# Ga3InSe2S2 (P3m1): setting the minimum direct gap by means of pressure

The pressure is varied until the minimum direct gap of Ga3InSe2S2 (P3m1) equals 1.034 eV to within 0.010 eV. Each run is a calculation with PBE+D3(BJ) in the unnamed code. Runs can be carried out at 0, 1.5, 3 and 6 GPa only.

The search begins at 1.5 GPa, where the result is 0.967 eV. Being below the target, this result calls for a second run to show the direction of change. At 6 GPa, the value is 1.230 eV. The straight line through the two latest results crosses the target at about 2.6 GPa. Accordingly, the next run is made at 3 GPa, the closest available setting. It gives 1.040 eV. This is sufficiently close to 1.034 eV, and the search concludes at this point.